I searched 13 crystals that contain magnesium for a volume per atom of 18.634 Å³, with a tolerance of 0.700 Å³, calculating one candidate at a time with PBEsol in the unnamed plane-wave code.

Here are the candidates with their known mean atomic mass:

| candidate | mean atomic mass (u) |
|---|---|
| Sr2CaMgCu4P4 (C2/m) | 51.5 |
| MgBe9Ga2 (P-62m) | 20.4 |
| SrEuMg4Sb4 (P2/m) | 82.4 |
| MgGeSbN (P3m1) | 58.2 |
| MgCdGeSnO6 (R3) | 42.4 |
| Mg2Zn2CdSe5 (I-4m2) | 68.7 |
| Ba4MgO5 (I4/m) | 65.4 |
| Mg5ZnTe6 (P-31m) | 79.4 |
| Mg2MnZnO4 (P4mm) | 29.1 |
| Mg2Sc6N (Fm-3m) | 36.9 |
| CsMgF3 (cubic perovskite) | 42.8 |
| SrMgGe (P-6m2) | 61.5 |
| MgZn2O3 (I-4m2) | 33.8 |

For crystals that contain magnesium, earlier results show that those with a higher mean atomic mass mostly have a larger volume per atom, so I used that to guide the choice.

1. I began with Mg2MnZnO4. Its volume per atom comes out at 9.770 Å³.
2. To bring the value up, MgGeSbN is chosen for its higher mean atomic mass (58.2 u). Result: 20.471 Å³.
3. The straight line through the last two points hits the target around a mean atomic mass of 53.2 u. Sr2CaMgCu4P4 is closest among the rest, with 51.5 u, and gives 18.201 Å³.

This is the one, and the search ends here.